Target: mean nearest-neighbour distance of NaS (P-62m) equal to 2.40 Å ± 0.01 Å, varying the share of Na replaced by Li. Method: PBEsol, run in GPAW. Runs can be performed at 0, 33.3, 66.7, 83.3 and 100 %, and at no other setting.

Run 1: at 0 %, result 2.51 Å. An extreme setting was used first and gave a value above the target. The search is thus confined to the settings on the opposite side, of which 33.3 % is taken next. It yields 2.46 Å.

A straight line through the two most recent runs puts the target at roughly 73 %. The next run uses 66.7 %, the closest possible setting, and yields 2.40 Å. The result lies within the tolerance, so the search ends here.